Calculations with PBEsol in GPAW seek the thickness of a hydrogen-capped film with (10-10) faces at which the band gap of Ge (P6_3/mmc) equals 0.4 eV, within 0.1 eV. Calculations are available only at 3.5, 6.9, 10.4 and 13.9 Å.

At 6.9 Å, the first result is 0.9 eV. This exceeds the target. A second run is needed to find the direction. At 3.5 Å, the value is 1.4 eV.

The last step went the wrong way. The next run is at 13.9 Å, on the other side. It gives 0.4 eV. This is close enough to the target. The search took three runs in all.